Among 9 crystals that contain carbon, I searched for one whose cohesive energy equals 5.397 eV/atom to within 0.020 eV/atom, using AFQMC calculations in the unnamed plane-wave code, one candidate at a time. The crystal structures had been relaxed with r2SCAN+rVV10 before these calculations.

The mean atomic mass of each candidate is already known and is listed in the following table.

| candidate | structure | mean atomic mass (u) |
|---|---|---|
| CO2 | rutile | 14.7 |
| MgC2 | rutile | 16.1 |
| CO2 | Cmce | 14.7 |
| CO2 | P4_2/mnm | 14.7 |
| BeC2 | rutile | 11.0 |
| CO2 | Pbcn | 14.7 |
| MgBeC4 | Cmmm | 13.6 |
| Mg3BeC8 | Immm | 14.8 |
| CS2 | rutile | 25.4 |

Among crystals that contain carbon, a higher mean atomic mass has mostly gone with a lower cohesive energy in earlier results, and I chose candidates accordingly.

1. The cohesive energy of BeC2, the first candidate, is 5.470 eV/atom.
2. Since the result exceeds the target, the next candidate has a higher mean atomic mass. I took MgBeC4 (13.6 u) and obtained 5.392 eV/atom.

That is within the tolerance of the target, and I stopped the search at this crystal.